In this part I wanted to find out which of 13 crystals that contain lithium has a minimum direct gap of 2.982 eV, within 0.300 eV. I calculated the minimum direct gap for one candidate at a time with PBEsol in FLEUR. The crystal structures used here had already been relaxed with r2SCAN. Since the mean atomic mass was already available for all candidates, I collected it in this table.

<table>
<tr><th>candidate</th><th>mean atomic mass (u)</th></tr>
<tr><td>Li2MgZrO4 (I-4m2)</td><td>24.2</td></tr>
<tr><td>Li2TaNbO6 (Fm-3m)</td><td>38.4</td></tr>
<tr><td>Li2PtH6 (Fm-3m)</td><td>23.9</td></tr>
<tr><td>Li2ScBiS4 (C2/m)</td><td>49.5</td></tr>
<tr><td>LiF (CsCl type)</td><td>13.0</td></tr>
<tr><td>LiTaN2 (R-3m)</td><td>54.0</td></tr>
<tr><td>CsLi2Sb (Heusler)</td><td>67.1</td></tr>
<tr><td>LiAgCl2 (R-3m)</td><td>46.4</td></tr>
<tr><td>LiCoO2 (R-3m)</td><td>24.5</td></tr>
<tr><td>RbLi2Sb (Heusler)</td><td>55.3</td></tr>
<tr><td>LiF (zinc blende)</td><td>13.0</td></tr>
<tr><td>LiZnN (half-Heusler)</td><td>28.8</td></tr>
<tr><td>Li2AgSbBr6 (Fm-3m)</td><td>72.3</td></tr>
</table>

I chose the next candidate based on earlier results for crystals that contain lithium, where a higher mean atomic mass usually comes with a smaller minimum direct gap. I started with Li2TaNbO6, which gave 1.962 eV. Because the result was too low, I looked for a lower mean atomic mass and chose LiZnN at 28.8 u. I got 0.657 eV. For LiZnN, the value went in the wrong direction, which shows that the mean atomic mass alone does not decide the result. I kept on with the search. To bring the result up, I went to LiF (CsCl type), which has a lower mean atomic mass (13.0 u). Its result was 8.642 eV. Using the last two results for a linear estimate, I expected the target at a mean atomic mass of about 24.2 u. Among the remaining crystals, Li2MgZrO4 with 24.2 u was the nearest, and its result was 3.256 eV. This crystal matches the target of 2.982 eV within the tolerance, which ended my search.